The question is which thickness of a film with (111) faces gives Ni (fcc) a density of states near the Fermi level of 1.995 states/eV per atom, with a tolerance of 0.008 states/eV per atom. Runs with PW91 in VASP settle it. The calculations cover only the settings 4, 6, 8 and 10 Å.

At 6 Å, the starting point, the calculation yields 1.960 states/eV per atom. We are below the target but cannot yet tell which way to move, so we calculate at 8 Å as well. This gives 1.860 states/eV per atom. The step takes us further from the target, so we reverse direction and calculate at 4 Å. This gives 1.998 states/eV per atom. This meets the target 1.995 states/eV per atom within the tolerance and ends the search after three runs.